# A target energy above the bulk among sheets that contain tungsten

Which of 11 sheets that contain tungsten has an energy above the bulk of 0.67 J/m², within 0.01 J/m²? We calculate the energy above the bulk for one candidate at a time, with PET-OMAD-S+D3(BJ) in UPET.

The table below shows the mean nearest-neighbour distance for each candidate, taken from earlier calculations.

```
candidate          form  mean nearest-neighbour distance (Å)
WS2        single layer                               2.3931
WO2            4 layers                               2.0298
WMo2Se4S2  single layer                               2.4505
W2TeS3         2 layers                               2.4421
WMoS4          2 layers                               2.3833
WPBr           5 layers                               2.4737
WSeS           5 layers                               2.4312
WSe2           4 layers                               2.5113
W2MoTeS5       2 layers                               2.4185
WMoSe2S2   single layer                               2.4241
WMoSe4         3 layers                               2.5057
```

Earlier results for sheets that contain tungsten show that those with a larger mean nearest-neighbour distance mostly have a higher energy above the bulk. We use this to guide the choice.

The search begins with WMo2Se4S2, at an energy above the bulk of 0.87 J/m².

This is too high. So we pick a crystal with a smaller mean nearest-neighbour distance: WO2, with 2.0298 Å. It gives 0.67 J/m².

This crystal fits the target of 0.67 J/m². We end the search here.